## Which of the crystals of three elements comes closest to the wanted formation energy

The search concerns 10 crystals of three elements. The aim is to find one with a formation energy of -0.83 eV/atom ± 0.04 eV/atom, calculating the candidates one at a time with RPBE in SIESTA.

For all candidates, the mean atomic mass is known in advance. The values are as follows.

```
candidate,structure,mean atomic mass (u)
Ge2SnPb,P-4m2,118
Y6ZnAg,P-6m2,88
Al3InO6,R3,29
La2CdPb,Amm2,149
HfNbSi4,F222,64
Mg2CdSe3,P-3m1,66
NbMoN2,Pmm2,54
La2InRh2,P4/mbm,120
KSbO2,R-3m,48
NaAuHg,P-6m2,140
```

Previous results for crystals of three elements relate the two properties. Those with a higher mean atomic mass mostly have a higher formation energy, and this directs the choice. The calculation for HfNbSi4, the first candidate, yields -0.49 eV/atom. To bring the value down, a candidate with a lower mean atomic mass is taken: KSbO2, at 48 u. The result is -1.13 eV/atom. By a linear estimate from the last two results, the target corresponds to a mean atomic mass near 56 u. NbMoN2, with 54 u, is the closest remaining candidate and gives -0.78 eV/atom. No crystal was found. The mean atomic mass sought lies between 48 u and 54 u, according to the results obtained and the rule that directed the search. There is no untried candidate within these bounds. Of the crystals computed in three runs, NbMoN2 came closest, with -0.78 eV/atom.